Locating the biaxial strain in the (010) plane at which SnO2 (Pbcn) reached the desired minimum direct gap

We sought the biaxial strain in the (010) plane at which SnO2 (Pbcn) had a minimum direct gap of 1.060 eV, within 0.020 eV, and answered the question with LDA in SIESTA. No settings other than -2, -1, 0, +1 and +2 % could be used for the runs.

At 0 %, the first calculation yielded 1.017 eV. The value was too low. Since one run alone did not indicate the direction, a second one followed at +1 %, giving 0.894 eV. The value had moved away from the target, so the next run went the other way, to -2 %, and gave 1.191 eV. A linear estimate from the last two runs placed the target near -0.7 %. The run was made at the nearest available setting, -1 %, and gave 1.115 eV. Although the target of 1.060 eV lay between the results of the adjacent settings -1 % and 0 %, neither result fell within the tolerance. 0 % came closest, giving 1.017 eV. Interpolating linearly between the two results, the target would have been reached at about -0.4 %.